We search 14 films with (11-20) faces for an ionisation energy of 4.57 eV, within 0.07 eV. Candidates are calculated one by one with PBE in Quantum ESPRESSO. From earlier calculations, the candidates have these band gaps:

```
candidate           crystal structure             film  band gap (eV)
In3As2P(11-20)                   P3m1            4.3 Å            1.6
Zn4CdSeS4(11-20)                  R3m            7.9 Å            2.0
Na2TaNbO6(11-20)                  R-3            8.3 Å            2.5
AlGa3Sb2As2(11-20)               P3m1            8.4 Å            1.1
Si2Ge3Sn(11-20)                  P3m1  6.1 Å, H-capped            1.3
MgCdSeS(11-20)                    R3m            4.2 Å            2.6
CdS(11-20)                  NiAs type           11.5 Å            1.4
GaAlP2(11-20)                     R3m            7.8 Å            1.4
SiSn(11-20)                      R-3m  8.5 Å, H-capped            0.8
AlB3N4(11-20)                    P3m1            4.1 Å            1.7
CdSnS3(11-20)                     R-3            9.9 Å            1.2
Ba2ScTaS6(11-20)                  R-3            7.1 Å            1.6
Cs2PdC2(11-20)                  P-3m1            8.6 Å            0.8
GaInAs2(11-20)                    R3m            8.4 Å            0.9
```

For films with (11-20) faces, earlier results show that a larger band gap mostly goes with a higher ionisation energy. This guides the choice.

Starting with AlB3N4(11-20), we obtain 5.25 eV.

The result exceeds the target, so a smaller band gap is needed. Si2Ge3Sn(11-20) has 1.3 eV and gives 4.75 eV.

A straight line through the last two results puts the target at a band gap of about 1.2 eV. The closest remaining candidate is CdSnS3(11-20), at 1.2 eV. It gives 6.41 eV.

CdSnS3(11-20) breaks the rule, since its result moved away from the target. The band gap alone does not decide. We continue. We need to come down, so we choose SiSn(11-20), whose band gap is smaller, at 0.8 eV. This gives 4.54 eV.

The target was 4.57 eV, and this crystal meets it. We stop after four runs.